**Search over biaxial strain in the (001) plane for the in-plane stress of NaF (rock salt)**

The biaxial strain in the (001) plane giving NaF (rock salt) an in-plane stress of -1.96 GPa (within 0.20 GPa) is sought. Each run uses PBEsol in Quantum ESPRESSO. Runs are available only at -1.6, -0.8, +0.8 and +1.6 %.

First run at +1.6 % gives 1.66 GPa. The result is too high, and more stretching needs more tensile stress. That points to -0.8 %, which was run next and gives -1.00 GPa.

From a linear fit to the last two runs, target near -1.67 %. Closest setting -1.6 % gives -2.10 GPa. This is within the tolerance around the target of -1.96 GPa, so the search ends here after three runs.